## A target density among crystals that contain boron

Which of 10 crystals that contain boron has a density of 4.98 g/cm³, within 0.20 g/cm³? We calculate the density for one candidate at a time with PET-OMAD-S in UPET 0.3.1. We already have the mean atomic mass for all candidates. The table lists it.

| candidate | structure | mean atomic mass (u) |
|---|---|---|
| HfVB2 | Pmn2_1 | 62.76 |
| AlB2N3 | P-4m2 | 15.10 |
| Al2B2SbN3 | Amm2 | 29.92 |
| Al7BN8 | P3m1 | 19.48 |
| Pd5B | I4/mmm | 90.48 |
| Sc2BC2 | I4/mmm | 24.95 |
| B3SbP2 | P3m1 | 36.02 |
| Sc3B2N5 | C2/m | 22.65 |
| AlIn2BN4 | Cm | 40.43 |
| YRu3B2 | P6/mmm | 68.96 |

A guide for crystals that contain boron: when the mean atomic mass is higher, the density is mostly higher. Earlier results show this.

The first calculation, for Al7BN8, gives a density of 3.26 g/cm³.

This lies below the target. We move to a higher mean atomic mass and pick B3SbP2 (36.02 u). It gives 4.42 g/cm³.

The last two results, joined by a straight line, point to a mean atomic mass of about 44.00 u. Nearest among the remaining crystals is AlIn2BN4, with 40.43 u. Its result is 5.86 g/cm³.

No crystal was found. Judging by the results and the search rule, the wanted mean atomic mass lies between 36.02 u and 40.43 u. Every untried candidate falls outside this window. The nearest value came from B3SbP2, with 4.42 g/cm³.